We search 10 crystals of space group Cm for one with a volume per atom of 19.36 Å³ within 0.60 Å³, calculating volume per atom with r2SCAN in the unnamed plane-wave code for one candidate at a time. The following table lists the known mean atomic mass of each candidate.

| candidate | mean atomic mass (u) |
|---|---|
| Cs4GeSnI11Cl | 120 |
| ZnCd3Te2SeS | 96 |
| ZrCu | 77 |
| Si7Ge | 34 |
| SiGe4C7 | 34 |
| Ni7PtSiGe7 | 71 |
| Zn3Be3TeSe5 | 62 |
| YGaIn2N4 | 56 |
| Zn4TeSe2S | 72 |
| Ta2VMoO8 | 53 |

For crystals of space group Cm, a larger volume per atom is mostly found together with a higher mean atomic mass, according to earlier results. Candidates are chosen accordingly.

For Zn4TeSe2S, the first candidate, the calculated volume per atom is 23.30 Å³. The next candidate, Zn3Be3TeSe5, has a lower mean atomic mass of 62 u, chosen because the last result was too high. Its result is 20.89 Å³. Assuming a straight line through the last two results, the target lies at a mean atomic mass of about 56 u. YGaIn2N4 (56 u) is closest and yields 15.13 Å³. The search ends without a match. Based on the results so far and the rule guiding the search, the sought crystal should have a mean atomic mass between 56 u and 62 u, but none of the untried candidates falls in this range. The closest result is that of Zn3Be3TeSe5, with 20.89 Å³.